Biaxial strain in the (001) plane and the density of Ga8SbAs6P (Pmm2)

We seek the biaxial strain in the (001) plane for which the calculated density of Ga8SbAs6P (Pmm2) equals 4.978 g/cm³ within 0.007 g/cm³. All runs use GFN1-xTB in tblite. Calculations are available only at the following settings: -1, 0, +1 and +2 %.

We begin at 0 %, which yields 4.926 g/cm³. So far the value is too low. It is known that stretching a crystal usually lowers its density. The search therefore moves to −1 %, with the result 4.974 g/cm³. The target is reached within the tolerance after two runs, and the search ends here.